Among 11 zinc-doped crystals that contain germanium, one with a substitution energy of 1.077 eV is sought. The tolerance is 0.070 eV. Calculations use PBE in GPAW and cover one candidate per run.

Known values of the change in volume per atom from earlier calculations are listed for all candidates.

| candidate | crystal structure | defect | change in volume (%) |
|---|---|---|---|
| W4Si7Ge | Amm2 | Zn-doped, cell of 24 atoms | 0.56 |
| Co4Si3Ge | R3 | Zn-doped, cell of 32 atoms | 1.81 |
| Li2CdSiGe2 | R3m | Zn-doped, cell of 24 atoms | 1.26 |
| Li2CdGeSe4 | I-42m | Zn-doped, cell of 40 atoms | -1.19 |
| AlCuGe2P4 | I-4 | Zn-doped, cell of 32 atoms | -0.20 |
| LiGeB4 | Pmmm | Zn-doped, cell of 24 atoms | -0.14 |
| Li4SiGeS6 | Cm | Zn-doped, cell of 36 atoms | 0.46 |
| CaAl2Ge2 | P-3m1 | Zn-doped, cell of 30 atoms | -0.10 |
| CoGe | P2_13 | Zn-doped, cell of 32 atoms | 1.78 |
| WSiGe | I4mm | Zn-doped, cell of 27 atoms | -0.11 |
| BaAlGe | P-6m2 | Zn-doped, +2.25% biaxial strain in the (0001) plane, cell of 24 atoms | -0.41 |

Earlier results cover zinc-doped crystals that contain germanium. Within this group, the substitution energy is mostly higher when the change in volume per atom is larger. This trend guides the next choice.

The first calculation is for Zn-doped WSiGe. The result is 0.202 eV.

The last result is too low. A crystal with a larger change in volume per atom is next. This is Zn-doped Li2CdSiGe2, with a change in volume per atom of 1.26 %. It gives 1.063 eV.

The calculation for Zn-doped Li2CdSiGe2 gives 1.063 eV. The target is met after two runs.